We search 12 films that contain cadmium for an electron affinity of 5.682 eV, within 0.050 eV, calculating one candidate at a time with PBEsol in VASP 6.6.1.

Earlier calculations give the band gap for every candidate, as shown in the following table.

| candidate | crystal structure | film | band gap (eV) |
|---|---|---|---|
| Cd2SeS(110) | P4/mmm | 5.5 Å | 0.66 |
| Cs2MgCdBr6(10-10) | P-3m1 | 6.6 Å | 3.52 |
| ZnBe3Cd2Te3Se3(10-10) | P31m | 12.2 Å | 1.70 |
| CdHg4Te5(100) | I-4m2 | 4.6 Å | 1.34 |
| Na2CdSnS4(001) | I-42m | 9.9 Å | 0.43 |
| MgZnCd3Te5(11-20) | R3m | 9.0 Å | 1.67 |
| Zn2CdO3(010) | Imm2 | 5.0 Å | 1.25 |
| MgCd2Te2Se(010) | Cm | 6.7 Å | 1.83 |
| MgZn3CdS5(11-20) | R3m | 7.8 Å | 2.41 |
| Cd2PCl(11-20) | – | 9 Å, P at the surface | 0.90 |
| CdCl2(001) | Pnnm | 3.9 Å | 3.44 |
| HfCdAs2O8(100) | I-4m2 | 6.9 Å | 2.73 |

Earlier results for films that contain cadmium show that those with a larger band gap mostly have a smaller electron affinity. This trend guides the choice of candidates.

A first calculation for Cd2SeS(110) gives 4.631 eV. The result falls short of the target. The next candidate therefore has a smaller band gap: Na2CdSnS4(001) (0.43 eV), which gives 5.699 eV. With a result inside the tolerance, this is the crystal sought, found after two runs.